# Which of the films that contain nickel has the wanted net spin moment per atom

Among 10 films that contain nickel, we search for a net spin moment per atom of 1.039 μB, with a tolerance of 0.040 μB. The net spin moment per atom is calculated for one candidate after another, with vdW-DF-C09 in SIESTA 5.4.2. The relaxation of the structures was done beforehand, with PBEsol. We already have the density of states near the Fermi level for each candidate from earlier calculations. Here they are.

| candidate | crystal structure | film | DOS within 0.2 eV of the Fermi level (states/eV per atom) |
|---|---|---|---|
| Co3Ni2Ir(10-10) | P-3m1 | 8.8 Å | 1.33 |
| NiAu(001) | C2/m | 4.3 Å | 1.53 |
| NiPt(110) | P4/mmm | 11.4 Å | 1.57 |
| NiCu(100) | C2/m | 8.1 Å | 1.17 |
| Mn3Ni3Sn2(0001) | – | 8 Å, Ni at the surface | 0.88 |
| FeNi(001) | C2/m | 17.0 Å | 0.88 |
| FeNi3(111) | Cu3Au type | 8.1 Å | 0.83 |
| Ni3AuPd2(100) | – | 13 Å, Au at the surface | 1.47 |
| MnGaNi2(100) | I4/mmm | 5.6 Å | 0.69 |
| Ni3CuPd2(100) | – | 13 Å, Cu at the surface | 1.47 |

I used a trend from earlier results for films that contain nickel. In these, a higher density of states near the Fermi level mostly comes with a smaller net spin moment per atom.

Our first candidate is Ni3AuPd2(100), with a calculated net spin moment per atom of 0.446 μB.

The result is below the target. The next candidate should have a lower density of states near the Fermi level. We choose NiCu(100), at 1.17 states/eV per atom. It gives 0.154 μB.

The result for NiCu(100) moved away from the target. This goes against the rule of thumb. So density of states near the Fermi level is not all that counts. We continue the search. Since the result is too low, we look for a lower density of states near the Fermi level. MnGaNi2(100) has 0.69 states/eV per atom. Its result is 1.048 μB.

It meets the target within the tolerance. The search needed three runs to find this crystal.